Question: at which pressure does In2SbBr (P-6m2) reach a change in volume per atom of -34.99 %, to within 0.50 %? The answer comes from PBE+D3(BJ) calculations run in VASP. The available runs cover 1, 2, 3 and 4 GPa, and nothing in between or beyond.

A first calculation at 3 GPa comes out at -37.65 %.

The target is higher than that, but one point isn't enough to know which way to go. A run at 1 GPa gives -29.31 %.

Drawing a straight line through the last two results puts the target near 2.4 GPa. The nearest setting we can use is 2 GPa, with a result of -35.13 %.

It is within the tolerance, so the search is done after three runs.